# Search for the pressure that gives SnSiO4 (P2_1/c) the wanted electronic permittivity

Here the question is at what pressure the electronic permittivity of SnSiO4 (P2_1/c) comes to 3.978 within 0.004, and it is answered by PBEsol calculations run in VASP. Runs are restricted to 0, 2, 4 and 8 GPa.

A value of 4.042 is obtained in the first run, at 2 GPa. One value that is too high does not indicate how the setting should change, so 0 GPa is tried next and gives 4.066. Next, 8 GPa is chosen as the available setting nearest to 7.3 GPa, where a straight line through the last two results meets the target. It gives 3.980. With this value inside the tolerance, the search is complete.